The aim is to find the biaxial strain in the (001) plane at which Mo4Te7S (Cm) attains a band gap of 0.490 eV (tolerance 0.007 eV). Calculations with rev-vdW-DF2 in VASP are used to answer this. The admissible settings are limited to -2, -1, 0, +1 and +2 %.

At -2 %, the initial calculation yields 0.433 eV. An extreme setting was used for the first run, and the resulting value fell short of the target. The remaining settings all lie on one side of it. Of these, 0 % came next and gave 0.538 eV. The straight line through the previous two results meets the target at about -0.9 %. Taking the nearest available setting, -1 %, the value obtained is 0.494 eV. This lies within the tolerance, and the search ends here.